The pressure that gives MnGeO3 (R-3) a chosen lattice parameter c

At which pressure does the lattice parameter c of MnGeO3 (R-3) come to 14.173 Å, within 0.030 Å? Calculations with r2SCAN in VASP answer this. Runs are possible at 0, 5, 10, 15 and 20 GPa only.

A first run at 0 GPa returns 14.369 Å. The value so far is too high. Since pressure usually shortens the lattice parameters, the search moves to 10 GPa, which gives 14.041 Å. A straight line through the last two runs reaches the target at about 6.0 GPa. The nearest available setting is 5 GPa, and it gives 14.194 Å. The value falls within the tolerance of the target, which ends the search.